The question is at which thickness of a film with (001) faces the minimum direct gap of SiO2 (P4_12_12) comes to 3.73 eV to within 0.02 eV. It is answered by calculations with RPBE in Quantum ESPRESSO. Before these calculations, all structures were relaxed with PBE. Only the settings 5.3, 7.1, 8.9 and 10.7 Å are available for the calculations.

At 8.9 Å the first result is 3.65 eV.

Too low. To learn which direction raises it, the next run is at 7.1 Å, which gives 3.58 eV.

Wrong direction, reversed. Next run at 10.7 Å: 3.72 eV.

This meets the target of 3.73 eV within the tolerance, and the search stops here.